Finding the pressure that gives GaIn3As4 (Amm2) a chosen density

We seek the pressure at which GaIn3As4 (Amm2) has a density of 5.46 g/cm³, to within 0.03 g/cm³, and determine it with PBE calculations in GPAW. For this question the available settings are 0, 2, 4, 6 and 8 GPa, and the answer must be drawn from among them.

The first run, at 4 GPa, gives 5.65 g/cm³. It helps here to recall that pressure raises the density. The value obtained so far is too high, so the next run uses 0 GPa, on the side this indicates, and yields 5.29 g/cm³. A linear estimate from the last two runs places the target near 1.9 GPa. We take the nearest available setting, 2 GPa, and obtain 5.48 g/cm³. The target of 5.46 g/cm³ is thus met within the tolerance, and the search ends.